For MnCuB8 (C2/m), the pressure is to be found at which the lattice parameter a comes to 7.041 Å ± 0.003 Å. Each setting is calculated with PBEsol in VASP. Within this protocol, a run can be made at each of 0, 1.5, 3 and 6 GPa, and at no setting outside this list.

The first run, at 0 GPa, gives 7.098 Å.

The value so far is too high. Since pressure usually shortens the lattice parameters, the next run moves to 3 GPa, which gives 7.070 Å.

The last two runs, joined by a straight line, point to roughly 6.1 GPa. The closest setting that can be used is 6 GPa, and it yields 7.041 Å.

The deviation from the target is now within the tolerance. The search therefore ends after three runs.

Each run mentioned above appears once in the table below, in the order of execution.

| pressure (GPa) | a (Å) |
|---|---|
| 0 | 7.098 |
| 3 | 7.070 |
| 6 | 7.041 |